This study addressed the strain along [100] under uniaxial stress required for a transverse strain of 0.19 % in Sr2HfTiO6 (P4/mmm), within 0.03 %. The transverse strain was calculated with PET-OMat-S using UPET. Only the settings -1, -0.5, +0.5 and +1 % were available for the calculations.

A first calculation was performed at +0.5 % and yielded -0.12 %. The result was too low, so the next setting was taken on the side indicated by the relation that a crystal that is stretched in one direction usually shrinks across it. -1 % was then calculated, giving 0.26 %. A linear estimate based on the last two runs gave about -0.72 %, and the next calculation was made at the nearest setting, -0.5 %. It gave 0.13 %. No available setting met the target. The target of 0.19 % lay between the results for -1 % and -0.5 %, which are neighbouring settings, but neither result fell within the tolerance. The closest was -0.5 %, with 0.13 %. Linear interpolation between the two results placed the target at about -0.73 %.